The question was which of 9 crystals that contain manganese had a maximum atomic spin moment of 3.939 μB, within 0.090 μB. We calculated the maximum atomic spin moment one candidate at a time, with PBE in CP2K. Here is the density of states near the Fermi level for each candidate, as known from earlier calculations.

| candidate | DOS within 0.2 eV of the Fermi level (states/eV per atom) |
|---|---|
| MnAlNiSn (F-43m) | 0.596 |
| CaMn3Te4 (P-3m1) | 0.512 |
| Mn3Al3IrSn (P-6m2) | 0.765 |
| MnBiSO2 (P4mm) | 0.138 |
| MnAl4Au (I422) | 0.369 |
| MnFe3 (P4/mmm) | 1.031 |
| MnS (rock salt) | 0.383 |
| LuMnAg2O4 (C2/m) | 0.142 |
| MnCu2SnS4 (I-42m) | 0.114 |

The choice was guided by earlier results for crystals that contain manganese, where those with a higher density of states near the Fermi level mostly had a smaller maximum atomic spin moment. We picked MnCu2SnS4 to start with, and it came out at 4.561 μB. The value was too high. Next came MnAl4Au, a crystal with a higher density of states near the Fermi level (0.369 states/eV per atom), and it gave 2.533 μB. We drew a straight line through the last two points, which hit the target at a density of states near the Fermi level of about 0.192 states/eV per atom. The closest remaining candidate was LuMnAg2O4 (0.142 states/eV per atom), and it came out at 3.901 μB. So this was the crystal we had been looking for.